At which biaxial strain in the (100) plane does the volume per atom of Ta2O5 (Cmmm) reach 13.907 Å³, within 0.010 Å³? We answer this with PET-MAD-S 1.6+D3(BJ) calculations in UPET 0.3.1. Calculations exist for -0.5, 0, +0.5 and +1 % and for no other settings.

At 0 %, the first run gives 13.723 Å³.

The current value is too low, and stretching a crystal usually gives it more volume. We therefore try +1 % and get 13.905 Å³. The value is close enough. The search ends after two runs.